Electron affinity of ZrPtS4 (single layer) as a function of strain along the line at right angles to a shortest lattice vector under uniaxial stress

This section determines the strain along the line at right angles to a shortest lattice vector under uniaxial stress at which the electron affinity of ZrPtS4 (single layer) reaches 5.23 eV, within 0.01 eV, using PBEsol calculations in GPAW 26.7.0. Runs can be carried out at -2, -1, 0, +1 and +2 %, and at no other setting.

At +2 %, the initial run gives 5.26 eV. The value from the first run, made at the end of the available range, is too high. The search accordingly moves to the settings that remain on one side, beginning with 0 %, which gives 5.21 eV.

Following a straight line through the two latest results leads to about +0.8 %. The nearest setting, +1 %, produces 5.23 eV. This is within the tolerance, and the search ends after three runs.